Task: find the pressure at which the density of Sb (R-3m) reaches 7.073 g/cm³, within 0.010 g/cm³. Each run calculates the density with LDA in GPAW. Runs are possible only at 0, 0.5, 1 and 2 GPa.

Run 1 at 0 GPa: 7.001 g/cm³.
So far the value is too low. Given that pressure raises the density, 1 GPa is run next and produces 7.146 g/cm³.
Drawing a straight line through the last two runs puts the target at about 0.50 GPa. The run at 0.5 GPa, nearest to it, gives 7.077 g/cm³.
This meets the target 7.073 g/cm³ within the tolerance. The search ends here, after three runs.